Find which of 15 crystals of space group Cm has a minimum direct gap within 0.10 eV of 0.64 eV. Each candidate is calculated in turn, using WC in SIESTA 5.4.2. The following table lists the mean nearest-neighbour distance for each candidate, taken from earlier calculations.

| candidate | mean nearest-neighbour distance (Å) |
|---|---|
| AlGa7As5P3 | 2.4092 |
| Al2Ga3Sb3As2 | 2.5349 |
| Zn3CdS4 | 2.3596 |
| Zn3CdTe4 | 2.6691 |
| Al2SiGeO7 | 1.7149 |
| Zn3CdSe4 | 2.4837 |
| Al6SbAs5 | 2.4815 |
| Ta2O5 | 1.9353 |
| AlGa2N3 | 1.9200 |
| Cd5SeS4 | 2.5389 |
| V2O5 | 1.7320 |
| B2SbAs | 2.1345 |
| KNO2 | 1.6616 |
| GaCd2CuS4 | 2.3527 |
| ScAl2InO6 | 1.9272 |

Among crystals of space group Cm, a larger mean nearest-neighbour distance has mostly gone with a smaller minimum direct gap in earlier results, and we use this to choose. The first candidate is KNO2. Its minimum direct gap comes out at 2.51 eV. Above target, so the next candidate has a larger mean nearest-neighbour distance. This is GaCd2CuS4, at 2.3527 Å, giving 0.18 eV. A straight line through the last two results puts the target at a mean nearest-neighbour distance of about 2.2163 Å. Of those left, B2SbAs is nearest (2.1345 Å) and gives 0.66 eV. This is the crystal we were looking for, so the search ends here.